Finding the pressure that gives B2PN (Cmm2) a chosen density

r2SCAN+D3(BJ) calculations in VASP are used to find the pressure at which the density of B2PN (Cmm2) equals 2.314 g/cm³ to within 0.010 g/cm³. Runs are available at 0, 1, 2, 3 and 4 GPa and at no other settings.

The search opens with a run at 2 GPa, which gives 2.285 g/cm³. The value obtained so far is too low. Since pressure raises the density, the next run uses 3 GPa, which gives 2.334 g/cm³. We therefore have to stop without a setting that meets the target. The results for 2 GPa and 3 GPa bracket the target of 2.314 g/cm³, but both miss the tolerance. 3 GPa comes closest, giving 2.334 g/cm³. A straight line between the two results crosses the target at about 2.6 GPa.